## Identifying a crystal of specified volume per atom among crystals that contain zinc

Calculations with PET-OMat-S, performed in UPET for one candidate at a time, are used to find which of 11 crystals that contain zinc has a volume per atom of 27.250 Å³ to within 0.600 Å³.

As a basis for the selection, the table lists the previously known mean atomic mass of each candidate.

| candidate | mean atomic mass (u) |
|---|---|
| V3Zn3Ga2N2 (P-4m2) | 51.6 |
| Zn3P2O8 (P2_1/c) | 29.7 |
| ZnCdSn2As2P2 (P1) | 78.4 |
| Mg2ZnCdO4 (Cm) | 36.3 |
| MgZnCd2Se4 (I-4) | 78.8 |
| Mg2Zn3CdO6 (Pmmm) | 37.8 |
| MgZnCd2S4 (Pm) | 55.3 |
| MgZn3S4 (P3m1) | 43.6 |
| ZnAl3C3 (R3m) | 26.1 |
| ZnAg2SiSe4 (I-4) | 78.1 |
| MgZn2SbP (P4mm) | 61.6 |

For crystals that contain zinc, earlier results indicate that the volume per atom is mostly larger where the mean atomic mass is higher. This trend is used to choose the next candidate.

For MgZn3S4, the first candidate, the volume per atom comes out as 20.912 Å³. This is too low, so a crystal with a higher mean atomic mass is taken next. The choice is MgZnCd2S4, with a mean atomic mass of 55.3 u, and it gives 23.864 Å³. Since the result is too low, the search moves to a higher mean atomic mass. The candidate MgZn2SbP, whose mean atomic mass is 61.6 u, gives 22.407 Å³. The result for MgZn2SbP moved away from the target, contrary to the rule of thumb. The mean atomic mass is evidently not the only factor, and the search continues. As the result falls short of the target, the next candidate should have a higher mean atomic mass. ZnAg2SiSe4, at 78.1 u, is chosen and yields 24.905 Å³. The value is below the target. A higher mean atomic mass is therefore sought, and MgZnCd2Se4 (78.8 u) is calculated next, giving 27.449 Å³. The search among the crystals is therefore complete, with this crystal meeting the target of 27.250 Å³.